We have 10 crystals that contain tin and want one with a maximum zone-centre phonon frequency without LO shift of 288.5 cm⁻¹, within 20.0 cm⁻¹. The maximum zone-centre phonon frequency without LO shift is calculated for one candidate at a time, with PET-MAD-S 1.6 using UPET.

For each candidate we already know the mean atomic mass, as the following table shows.

| candidate | mean atomic mass (u) |
|---|---|
| SiSn2Pb (P-4m2) | 118.2 |
| ZnPtSn2 (P-3m1) | 124.5 |
| Li2HgSn (F-43m) | 83.3 |
| AgAu2Sn (F-43m) | 155.1 |
| Cu2AgAuSn2 (I4mm) | 111.6 |
| Zr2GeSnO8 (I-4) | 41.8 |
| Ge2SnPb5C4 (P3m1) | 112.3 |
| GeSn2Pb3 (P3m1) | 155.3 |
| Cu3AuSn4 (P-3m1) | 107.8 |
| SiGeSn2O8 (R3m) | 38.8 |

Since earlier results for crystals that contain tin show that a higher mean atomic mass mostly goes with a lower maximum zone-centre phonon frequency without LO shift, we can use the mean atomic mass to guide the choice.

For the first candidate, SiGeSn2O8, the maximum zone-centre phonon frequency without LO shift is 1121.6 cm⁻¹. Too high. AgAu2Sn, with a higher mean atomic mass of 155.1 u, comes next. It yields 113.7 cm⁻¹. A straight line through the last two results puts the target at a mean atomic mass of about 134.9 u. Of the remaining candidates, ZnPtSn2 comes nearest, with 124.5 u, and gives 216.6 cm⁻¹. Joining the last two results with a straight line points to a mean atomic mass near 103.1 u. The closest remaining candidate is Cu3AuSn4, at 107.8 u, which yields 224.1 cm⁻¹. Below the target: a lower mean atomic mass is needed, and Li2HgSn, at 83.3 u, gives 277.6 cm⁻¹. That is close enough to 288.5 cm⁻¹, and the search ends with this crystal.